I went looking among 14 crystals of space group Fm-3m for one with a band gap of 1.92 eV (tolerance 0.20 eV), running the unnamed code with r2SCAN+rVV10 on one candidate after another. These are the candidates, each with its known mean atomic mass:

| candidate | mean atomic mass (u) |
|---|---|
| InSb | 118.3 |
| Ti3Al | 42.6 |
| AlN | 20.5 |
| TaN | 97.5 |
| CdS | 72.2 |
| GeTe | 100.1 |
| Rb2TiCl6 | 47.9 |
| BaTeH6 | 33.9 |
| BiTe | 168.3 |
| CdSe | 95.7 |
| ScAlH6 | 9.7 |
| K3GaF6 | 30.1 |
| SrHfBr6 | 93.2 |
| SnSe | 98.8 |

The choice was guided by earlier results on crystals of space group Fm-3m: those with a higher mean atomic mass mostly have a smaller band gap. The first candidate was GeTe. Its band gap is 0.12 eV. As the last result was too low, the search moved to a lower mean atomic mass and took Rb2TiCl6 (47.9 u), giving 2.41 eV. The last two points, on a straight line, suggest a mean atomic mass of about 59.1 u. Among those left, CdS is nearest with 72.2 u. It came out at 0.73 eV. The search has come up empty. From what I have computed so far, and from the rule that steered the search, the mean atomic mass of the crystal we are after ought to lie between 47.9 u and 72.2 u. None of the untried candidates has a value there. For Rb2TiCl6 I found 2.41 eV, which is the closest result.